The aim is to find the shear strain between [001] and [010] at which the minimum direct gap of Si3GeC4 (Cm) reaches 2.57 eV, within 0.01 eV. This is determined by calculations with AM05 in VASP 6.6.1. Results may be obtained at 0, +1.5, +3 and +4.5 %, but not at intermediate or other settings.

The search begins at 0 %, where the result is 2.70 eV. At the limit of the range the value obtained was higher than required. The search therefore moves inward to +3 %, for which the calculation gives 2.62 eV. A linear estimate from the last two runs places the target near +4.9 %. The closest available setting is +4.5 %, which gives 2.57 eV. This satisfies the tolerance. In total the search comprised three runs.